Search among crystals that contain zinc for a specified effective electron mass

Among 13 crystals that contain zinc, the one with an effective electron mass of 1.659 mₑ, within 0.020 mₑ, was sought. The effective electron mass was calculated for one candidate at a time at the LDA level with VASP. All calculations were performed on geometries previously relaxed with PBEsol.

For each candidate, the minimum direct gap obtained in earlier calculations is summarized in the table below.

<table>
<tr><th>candidate</th><th>minimum direct gap (eV)</th></tr>
<tr><td>Zn3HgSe4 (Cm)</td><td>0.36</td></tr>
<tr><td>Mg3Zn2O5 (R-3m)</td><td>2.42</td></tr>
<tr><td>Zn2Ga2O5 (P6_3/mmc)</td><td>1.15</td></tr>
<tr><td>ZnTeH4N2 (P2_1)</td><td>2.12</td></tr>
<tr><td>ZnAl3GaCdO8 (R3m)</td><td>2.88</td></tr>
<tr><td>ZnH4SeN2 (P2_1)</td><td>2.32</td></tr>
<tr><td>MgZnW2O8 (P2)</td><td>3.10</td></tr>
<tr><td>MgZn3Hg2S6 (Cm)</td><td>0.81</td></tr>
<tr><td>Mg2ZnPbTe4 (Cm)</td><td>1.51</td></tr>
<tr><td>Zn3TeO6 (R3)</td><td>1.24</td></tr>
<tr><td>MgZnSe2 (P3m1)</td><td>1.48</td></tr>
<tr><td>ZnCd3Te4 (P3m1)</td><td>0.58</td></tr>
<tr><td>ZnCdGe4O10 (Amm2)</td><td>1.31</td></tr>
</table>

Among crystals that contain zinc, a larger minimum direct gap has been found in earlier results to go mostly with a larger effective electron mass, and the selection was guided accordingly.

A value of 0.121 mₑ was obtained for the first candidate, MgZnSe2.

As the value was too low, MgZnW2O8 was taken next because of its larger minimum direct gap of 3.10 eV. A value of 1.672 mₑ was obtained.

Agreement within the tolerance was thereby obtained, and the search among the crystals was ended after two runs.